**Finding the biaxial strain in the (100) plane at which Nb2CN (Pmm2) reaches a target in-plane stress**

The question is at which biaxial strain in the (100) plane the in-plane stress of Nb2CN (Pmm2) reaches −15.722 GPa, within 1.000 GPa. This can be answered with calculations using r2SCAN in the unnamed plane-wave code. Of all the settings one might want, only -2, -1, +1 and +2 % can actually be computed.

At +2 % the result is 12.835 GPa. Here it helps to recall that more stretching needs more tensile stress. The value is currently too high, so the next run uses −1 % and gives −7.236 GPa. The linear estimate from the last two runs is about −2.3 %. The nearest setting I can use is −2 %, and it gives −15.055 GPa. That is within tolerance of the target, so the search stops here.